At which biaxial strain in the (001) plane does the strain normal to the plane of HfSiC2 (P-4m2) reach −1.86 %, within 0.20 %? This was determined by PBEsol calculations in SIESTA 5.4.2. The available settings are limited to -2, -1, +1 and +2 %.

The value obtained at −1 %, the starting point, is 0.88 %.

The result up to this point is too high. Given that a crystal that is stretched in a plane usually gets thinner across it, the setting +2 % is taken next, and it gives −1.94 %. The tolerance is satisfied with this run, which concludes the search after two runs.